## Searching crystals of three elements for a given effective electron mass

Among 10 crystals of three elements, the search looks for one with an effective electron mass of 0.59 mₑ (within 0.01 mₑ). Each candidate is calculated separately with HSE06 in VASP.

For each candidate, the minimum direct gap is already known from previous calculations. These values are listed below.

\begin{tabular}{lr}
\hline
candidate & minimum direct gap (eV) \\
\hline
ScCuS2 (R-3m) & 3.23 \\
ScAuO2 (R-3m) & 3.00 \\
SrTiO3 (I4/mcm) & 3.36 \\
In2BP3 (Imm2) & 1.33 \\
Zn2SeS (P-4m2) & 2.69 \\
Ca2SiO4 (I4/mmm) & 6.96 \\
KCdF3 (cubic perovskite) & 6.85 \\
Ge2Bi2O7 (Fd-3m) & 4.49 \\
InAgO2 (R-3m) & 2.54 \\
Hf3Si3N8 (C2) & 2.96 \\
\hline
\end{tabular}

Among crystals of three elements, earlier results suggest that a larger minimum direct gap mostly goes with a larger effective electron mass. The search uses this to choose the next candidate.

1. Zn2SeS is calculated first, with a result of 0.17 mₑ.
2. To bring the result up, the search picks a crystal with a larger minimum direct gap: Ca2SiO4 (6.96 eV). It gives 0.60 mₑ.

This crystal fits the search, and no further candidates are needed.